Here the search runs over crystals, not settings: 13 crystals that contain aluminium, each calculated in turn with PET-OMat-S in UPET 0.3.1, until one has a volume per atom of 18.606 Å³ within 0.800 Å³.

The mean atomic mass of every candidate is already known:

| candidate | structure | mean atomic mass (u) |
|---|---|---|
| AlNi2 | I4/mmm | 48.12 |
| Sc3Al | P6_3/mmc | 40.46 |
| Al2Ga | I4/mmm | 41.23 |
| AlGa4In3Sb8 | Pm | 101.53 |
| Al2PN | Ima2 | 24.74 |
| Al3SbAsP | P3m1 | 51.43 |
| Al2GaIn3Sb3As3 | P31m | 88.18 |
| Al2Ga3In3Sb8 | P3m1 | 98.85 |
| YAlO3 | P6_3/mmc | 32.78 |
| Al5Ni2Cu3 | P4/mmm | 44.29 |
| Al2In4Sb3As3 | Cm | 91.94 |
| Al5As2P3 | R3m | 37.77 |
| AlCuIN | R3m | 57.86 |

Earlier results show a rule for crystals that contain aluminium: if the mean atomic mass is higher, the volume per atom is mostly larger too. The choice follows this rule.

1. The first candidate is YAlO3, with a volume per atom of 12.002 Å³.
2. The result is below the target, so we move to a higher mean atomic mass. The crystal AlCuIN, at 57.86 u, gives 18.736 Å³.

That is close enough to the target of 18.606 Å³, so this crystal is the answer.